**A crystal with a set longitudinal speed of sound, sought among crystals of space group Imm2**

The 14 candidates are crystals of space group Imm2, and the aim is a longitudinal speed of sound of 3.761 km/s within 0.100 km/s. Calculations use PET-MAD-S 1.6 in UPET 0.3.1, one candidate per run.

The mean atomic mass of each candidate is already known and is listed below.

```
candidate    mean atomic mass (u)
TiAg3                          93
HfNbW2Mo2                     138
Si3Ge2Sn                       58
BeCd2SeS2                      63
Ge4Sn                          82
Ga2InAsN2                      60
Zr2SeS                         73
Al3SbAsP                       51
Ga3Sb2As                       88
Zn3Te2Se                       88
Al5As2P3                       38
Cu2GeTe3                       97
Al3Ga2P4N                      36
Al2Ga3Sb3P2                    69
```

Among crystals of space group Imm2, a higher mean atomic mass has mostly gone with a lower longitudinal speed of sound in earlier results. The choice is guided by this.

1. A first calculation, for Ga2InAsN2, gives 5.306 km/s.
2. Too high. Next comes TiAg3, whose mean atomic mass is higher (93 u). Result: 3.969 km/s.
3. The last two results, joined by a straight line, point to a mean atomic mass of about 98 u. Nearest among those left is Cu2GeTe3 (97 u), which gives 3.729 km/s.

This crystal is the one sought, and the search ends.